Here the target is a maximum zone-centre vibration frequency of 275.01 cm⁻¹ for In4Te2SeS (Cm), within 0.40 cm⁻¹, and the quantity we vary is the share of In replaced by Ga. Calculations are done with MACE-MPA-0+D3(BJ) in MACE. Keep in mind that calculations are available only at 25, 50, 75 and 100 %, so the answer has to be one of these settings.

The first run, at 75 %, gives 273.93 cm⁻¹. The result falls short of the target. A second point is needed to see the trend, and at 50 % we find 257.27 cm⁻¹. The direction was wrong. On the other side, at 100 %, we find 274.88 cm⁻¹. This is within the tolerance, so the search stops here.